Finding the strain along [1-100] under uniaxial stress that gives InN (wurtzite) a wanted phonon-limited hole mobility at 300 K along the stress

I ask at which strain along [1-100] under uniaxial stress the phonon-limited hole mobility at 300 K along the stress of InN (wurtzite) reaches 185 cm²/(V s), within 7 cm²/(V s), and answer it with r2SCAN calculations in VASP. Mobilities combine HSE06 bands (VASP) with GGA electron–phonon couplings (Quantum ESPRESSO). For this question I am restricted to runs at -1.5, 0, +1.5 and +3 %.

At 0 % the result is 57 cm²/(V s). That is too low, and one run does not show which way to go, so I make a second run at +3 %. It gives 45 cm²/(V s). Since the last step led away from the target, the next run is at -1.5 %, on the other side. It gives 185 cm²/(V s). This is within the tolerance, so I stop here.